This search looks for the strain along [100] under uniaxial stress that brings the uniaxial stress of BaCu2S2 (I4/mmm) to 1.2 GPa, within 0.3 GPa, using PET-MAD-S 1.6 in UPET 0.3.1. We can run at -2, -1, +1 and +2 %, nothing in between.

Starting at −1 %: −1.3 GPa.

Next run: +2 %, chosen because the value is too low and more stretching needs more tensile stress. It gives 2.4 GPa.

A linear estimate from the last two runs points to about +1.0 %. The closest available setting, +1 %, gives 1.3 GPa.

Target reached within the tolerance after three runs, so no further runs are needed.

All runs above, in order of execution:

```
strain (%)  uniaxial stress (GPa)
−1                           −1.3
2                             2.4
1                             1.3
```